The task is to find, among 9 crystals of three elements, a crystal whose minimum optical phonon frequency is 63.0 cm⁻¹, within 4.0 cm⁻¹. Each candidate is calculated in turn with PET-MAD-S 1.6 as implemented in UPET 0.3.1. As a starting point, the table below gives the volume per atom of each candidate, taken from earlier calculations.

```
candidate,volume per atom (Å³)
Hf3TiC4 (P4/mmm),11.990
Cu2AgSn (Heusler),15.663
LaTeF (P4/nmm),23.806
Au4PbP10 (R3m),20.568
ZnCdCl4 (I-4),28.416
RuWC (R3m),11.588
B5Sb3As8 (Pm),20.912
Ti2WSi6 (C2/m),13.723
MgCdTe2 (P-4m2),34.394
```

For crystals of three elements, earlier results indicate that the minimum optical phonon frequency is mostly lower when the volume per atom is larger. The search makes use of this.

The first candidate is ZnCdCl4, with a minimum optical phonon frequency of 54.9 cm⁻¹. The value falls short of the target, so we turn to a smaller volume per atom and calculate LaTeF (23.806 Å³), which yields 62.5 cm⁻¹. This crystal is therefore the one that was sought, and the search ends after two runs.